This search goes through 11 tin-doped crystals that contain silicon looking for a change in volume per atom of 3.235 % (tolerance 0.090 %). Each candidate is calculated on its own, using SevenNet-0 in SevenNet. Below is the distance to the site's neighbours per candidate, as found in earlier calculations.

| candidate | crystal structure | defect | mean distance to neighbours (Å) |
|---|---|---|---|
| Si14GeC | P3m1 | Sn-doped, cell of 64 atoms | 2.54 |
| MoSiGe | I4mm | Sn-doped, cell of 27 atoms | 2.75 |
| SrGaSiH | P3m1 | Sn-doped, cell of 36 atoms | 2.08 |
| SiC | wurtzite | Sn-doped, cell of 48 atoms | 2.10 |
| CoSi2 | fluorite | Sn-doped, cell of 24 atoms | 2.43 |
| SiO2 | C2/c | Sn-doped, cell of 24 atoms | 1.94 |
| CaAlSi | P-6m2 | Sn-doped, cell of 24 atoms | 2.60 |
| Mg2Si | antifluorite | Sn-doped, cell of 48 atoms | 2.87 |
| Si7Ge | P-43m | Sn-doped, cell of 32 atoms | 2.55 |
| Hf3Si2 | P4/mbm | Sn-doped, cell of 30 atoms | 2.87 |
| Ta2Si | I4/mcm | Sn-doped, cell of 24 atoms | 3.10 |

In earlier results for tin-doped crystals that contain silicon, those with a larger distance to the site's neighbours mostly showed a smaller change in volume per atom. So we lean on the distance to the site's neighbours when choosing. Run 1 is Sn-doped MoSiGe, and the change in volume per atom comes out as 1.501 %. That falls short. Trying a smaller distance to the site's neighbours with Sn-doped CoSi2 (2.43 Å) gives 3.183 %. That matches 3.235 % within the tolerance, so this is our crystal.